We searched 11 crystals with the cubic perovskite structure for one with a formation energy of -1.362 eV/atom, within 0.050 eV/atom, calculating the formation energy of each candidate in turn with MS2 in VASP. The table below gives the mean atomic mass of every candidate, which was known beforehand.

| candidate | mean atomic mass (u) |
|---|---|
| NaTaO3 | 50.4 |
| NaSbO3 | 38.5 |
| CsCdI3 | 125.2 |
| CsCdCl3 | 70.3 |
| BaMoO3 | 56.3 |
| PbTiO3 | 60.6 |
| AlInO3 | 38.0 |
| CsCdF3 | 60.5 |
| KNbO3 | 36.0 |
| CsCdBr3 | 97.0 |
| NaNbO3 | 32.8 |

Previous results for crystals with the cubic perovskite structure pointed to a higher formation energy in those with a higher mean atomic mass, and this served as the guide for the search.

1. First, NaSbO3 was calculated, giving a formation energy of -1.681 eV/atom.
2. Since the value was too low, the next candidate had a higher mean atomic mass. This was BaMoO3, with a mean atomic mass of 56.3 u, and it gave -2.548 eV/atom.
3. Against expectation from the rule of thumb, the value for BaMoO3 moved away from the target, so other factors besides mean atomic mass played a part. The search was continued. Because the last result was too low, CsCdI3, with a higher mean atomic mass of 125.2 u, was calculated next and gave -1.099 eV/atom.
4. With the result too high, we chose CsCdBr3, whose mean atomic mass of 97.0 u was lower. Its calculation gave -1.381 eV/atom.

With this result close enough to -1.362 eV/atom, the search among the crystals was complete.